The biaxial strain in the (110) plane at which the Fermi velocity of Al2NiRu (P4/mmm) attains 5.19 ×10⁵ m/s, within 0.01 ×10⁵ m/s, was located by means of PBEsol calculations in Quantum ESPRESSO. Runs are available at -2, -1, 0, +1 and +2 % and at no other settings.

An initial calculation at -2 % returned 5.39 ×10⁵ m/s. An extreme setting was used for the first run, and its value exceeded the target. The remaining candidates therefore all lay to one side of it. Moving to 0 % gave 5.32 ×10⁵ m/s.

Since the step did not go far enough, the next point was taken beyond it, at +2 %, giving 5.19 ×10⁵ m/s. The result is within the tolerance, and no further runs were needed. In total the search took three runs.